**Tuning the mean nearest-neighbour distance of Nb3VN4 (R-3m) by pressure**

At which pressure does the mean nearest-neighbour distance of Nb3VN4 (R-3m) reach 2.1463 Å, within 0.0020 Å? I answer this question with calculations using PBE in VASP. Calculations are available only at the following settings: 0, 4, 8 and 16 GPa.

At 0 GPa, the starting point, the result is 2.1642 Å. It is known that pressure usually brings the atoms closer together. With the current value too high, this points me towards 4 GPa, where the result is 2.1546 Å. The straight line through the previous two results meets the target near 7.5 GPa. I chose 8 GPa as the closest setting and obtained 2.1456 Å. With this result inside the tolerance, no further runs are needed. The search took three runs.